# Adjusting biaxial strain in the (100) plane to reach a set strain normal to the plane for SiO2 (I4/mmm)

Calculations with MACE-MPA-0 in MACE 0.3.16 are used to find the biaxial strain in the (100) plane at which the strain normal to the plane of SiO2 (I4/mmm) equals -3.55 % to within 0.30 %. No settings other than -2, -1, +1 and +2 % can be run.

At -1 %, the first calculation yields 1.45 %.

The result so far is too high, and a crystal that is stretched in a plane usually gets thinner across it. On that basis the search continues with +2 %, which returns -3.42 %.

That meets the target of -3.55 % within the set tolerance, so no further runs are needed.